Matching a required mean nearest-neighbour distance within a set of crystals that contain nitrogen

Which of 14 crystals that contain nitrogen has a mean nearest-neighbour distance of 2.06 Å, within 0.03 Å? Candidates were calculated one at a time using MACE-MPA-0+D3(BJ) in MACE. The mean atomic mass of each candidate was already known and is listed below.

| candidate | structure | mean atomic mass (u) |
|---|---|---|
| InB3PN3 | Pmm2 | 27.5 |
| B6PN5 | P-6m2 | 13.8 |
| Al5InN6 | R32 | 27.8 |
| AlSiCN | P3m1 | 20.3 |
| In4PN3 | P-43m | 66.5 |
| SiGe5N8 | I-4 | 35.9 |
| YSc2InN4 | I-4m2 | 43.7 |
| GaInN2 | Pmn2_1 | 53.1 |
| AlGa2In3N6 | P1 | 49.6 |
| YSc3InN5 | R3m | 40.9 |
| BaSiN2 | P3m1 | 48.4 |
| Ga2PN | Pmn2_1 | 46.1 |
| YAl2Ga2InN6 | P1 | 40.1 |
| SrTiN2 | P4/nmm | 40.9 |

The choice was guided by earlier results for crystals that contain nitrogen, among which a higher mean atomic mass mostly went with a larger mean nearest-neighbour distance.

The first candidate was B6PN5, with a mean nearest-neighbour distance of 1.53 Å. Too low. The next candidate, Ga2PN, had a higher mean atomic mass (46.1 u) and gave 2.06 Å. This crystal fulfilled the target, 2.06 Å, and the search ended after two runs.